optB88-vdW calculations in SIESTA 5.4.2, one candidate at a time, are used to find which of 8 crystals of space group C2/m that contain sulfur has a band gap of 0.527 eV to within 0.030 eV.

Known mean atomic mass of each candidate:

| candidate | mean atomic mass (u) |
|---|---|
| NiPS4 | 36.32 |
| ZrSeS | 67.42 |
| FePS3 | 36.60 |
| PtSnS4 | 73.67 |
| NaLi2Bi3S6 | 71.35 |
| CrPS4 | 35.20 |
| MnPS3 | 36.42 |
| CdSbS3 | 66.07 |

The choice of candidates follows a trend seen earlier for crystals of space group C2/m that contain sulfur. Those with a higher mean atomic mass mostly have a larger band gap.

ZrSeS is calculated first and gives 0.575 eV.

To bring the value down, CdSbS3 is chosen for its lower mean atomic mass (66.07 u). Result: 0.627 eV.

CdSbS3 went the wrong way despite its mean atomic mass, so the mean atomic mass alone does not decide. Continuing. To bring the value down, MnPS3 is chosen for its lower mean atomic mass (36.42 u). Result: 1.020 eV.

The rule of thumb fails for MnPS3: its result moved away from the target. So mean atomic mass is not the only factor. The search goes on. To bring the value down, CrPS4 is chosen for its lower mean atomic mass (35.20 u). Result: 0.512 eV.

This crystal matches the target within the tolerance, which ends the search after four runs.